For ZrV2Se5S (P3m1), we seek the biaxial strain in the (0001) plane that yields a maximum atomic spin moment of 0.68 μB to within 0.02 μB, by means of LDA calculations in SIESTA. The geometries used here were obtained from earlier relaxations with PBE+D3(BJ). The settings considered here are limited to -3.6, -2.4, -1.2 and 0 %.

An initial run at 0 % yields 1.00 μB.

The starting setting lay at the end of the available range and produced a value that was too high. Only settings on one side are thus admissible, and -1.2 %, tested next, gives 0.82 μB.

A linear estimate based on the last two runs places the target near -2.1 %. The closest setting available is -2.4 %, which yields 0.69 μB.

The result agrees with 0.68 μB to within the tolerance, so the search ends here, after three runs in total.